## Choosing the strain along [001] under uniaxial stress that gives K2TaNbO6 (P4/mmm) a target density

The aim is to find the strain along [001] under uniaxial stress at which the density of K2TaNbO6 (P4/mmm) reaches 5.756 g/cm³ within 0.009 g/cm³. Each run uses PBE in the unnamed plane-wave code. Only the settings -2.4, -1.2, 0, +1.2 and +2.4 % are available for calculation.

The search starts at 0 %, which gives 5.703 g/cm³.

The search has so far given a value that is too low. We used the fact that stretching a crystal usually lowers its density to choose the next setting. That setting is −1.2 %. The result is 5.750 g/cm³.

The deviation from 5.756 g/cm³ is within the tolerance. In total, the search took two runs.